For Co3RuSi4 (R3), a volume per atom of 11.72 Å³ is wanted, within 0.02 Å³. The biaxial strain in the (0001) plane that gives it is found from PBE calculations in VASP. Only the settings 0, +1, +2 and +3 % are available for runs.

At 0 %, a first value of 11.57 Å³ is obtained. +1 % is chosen next. The reason is that the current value is too low and stretching a crystal usually gives it more volume. The run at +1 % gives 11.71 Å³. The tolerance is met, so no further runs are needed.